Calculations with PBEsol in VASP 6.6.1 are used to find, among 13 crystals of four elements, one whose mean nearest-neighbour distance equals 2.12 Å within 0.03 Å. One candidate is calculated at a time. For every candidate, the mean atomic mass is available in advance, as shown here.

<table>
<tr><th>candidate</th><th>structure</th><th>mean atomic mass (u)</th></tr>
<tr><td>Fe2CoPdB2</td><td>Cm</td><td>49.8</td></tr>
<tr><td>Zr2TiPb3O9</td><td>Cmmm</td><td>66.4</td></tr>
<tr><td>Rb2AgSbCl6</td><td>Fm-3m</td><td>61.3</td></tr>
<tr><td>GaIn4As4N</td><td>Imm2</td><td>84.3</td></tr>
<tr><td>Y2CdPdSn4</td><td>P4/mmm</td><td>108.9</td></tr>
<tr><td>Ca2TiSnO6</td><td>Pmm2</td><td>34.3</td></tr>
<tr><td>GaAuTeS</td><td>Aem2</td><td>106.6</td></tr>
<tr><td>AlIn5Sb2As4</td><td>C222</td><td>95.4</td></tr>
<tr><td>CdHgSeS</td><td>P222_1</td><td>106.0</td></tr>
<tr><td>Ba2SrIrO6</td><td>Fm-3m</td><td>65.0</td></tr>
<tr><td>NdFePO</td><td>P4/nmm</td><td>61.8</td></tr>
<tr><td>MnGaSe2Br</td><td>P2/m</td><td>72.5</td></tr>
<tr><td>Ca2HfRuO6</td><td>I4/m</td><td>45.6</td></tr>
</table>

The choice of candidate is guided by earlier results for crystals of four elements: where the mean atomic mass is higher, the mean nearest-neighbour distance is mostly larger as well.

The first calculation, for Rb2AgSbCl6, yields 2.84 Å. As the result exceeds the target, the next candidate should have a lower mean atomic mass. Ca2TiSnO6, with 34.3 u, yields 2.01 Å. On a straight line through the last two points, the target corresponds to a mean atomic mass of approximately 37.9 u. The nearest remaining crystal, Ca2HfRuO6 (45.6 u), gives 2.07 Å. A straight line through the last two results puts the target at a mean atomic mass of about 55.0 u. Of the remaining candidates, Fe2CoPdB2 comes nearest (49.8 u) and gives 2.09 Å. The search is complete: Fe2CoPdB2 reaches 2.09 Å, within the tolerance.